Finding a crystal with a given minimum direct gap among crystals that contain boron

Among 10 crystals that contain boron, I searched for one whose minimum direct gap is 0.934 eV to within 0.100 eV. Each candidate was calculated separately with rVV10 in VASP. The candidates and their known mean atomic mass are as follows.

| candidate | mean atomic mass (u) |
|---|---|
| GaB3As2N2 (Pmm2) | 35.00 |
| AlB2Sb3 (Amm2) | 68.98 |
| BN (zinc blende) | 12.41 |
| BP (wurtzite) | 20.89 |
| AlB5N6 (P-6m2) | 13.76 |
| Al2In2BN5 (R3m) | 36.44 |
| AlB5As6 (P-62m) | 44.21 |
| AlB2N3 (Amm2) | 15.10 |
| AlB2P3 (Amm2) | 23.59 |
| AlB2As3 (Amm2) | 45.56 |

For crystals that contain boron, earlier results show that a higher mean atomic mass mostly goes with a smaller minimum direct gap, and I choose the next candidate on that basis.

I started with Al2In2BN5 and obtained 0.581 eV. The result is below the target. Next came AlB2P3, with a lower mean atomic mass of 23.59 u, which gave 0.991 eV. For AlB2P3 I obtained 0.991 eV, which meets the target. In total I needed two runs.